The task is to find the biaxial strain in its plane at which the electron affinity of MoSe2 (single layer) reaches 3.396 eV, within 0.010 eV. HSE06@PBE calculations in GPAW provide the answer. The structures are relaxed with PBE first and then used as they are. The setup permits calculations at -1, -0.5, 0, +0.5 and +1 % and at no other settings.

The search begins at −1 %, which gives 3.370 eV. The search opens at the extreme end of the range, and the result there is too low. That leaves settings on one side only. We run 0 % next and obtain 3.478 eV.

The runs at −1 % and 0 % enclose the target. A run at −0.5 %, between the two, yields 3.396 eV. That meets the target of 3.396 eV within the tolerance, and the search stops.

For reference, the table lists each run described above in order of execution.

```
strain (%),electron affinity (eV)
-1,3.370
0,3.478
-0.5,3.396
```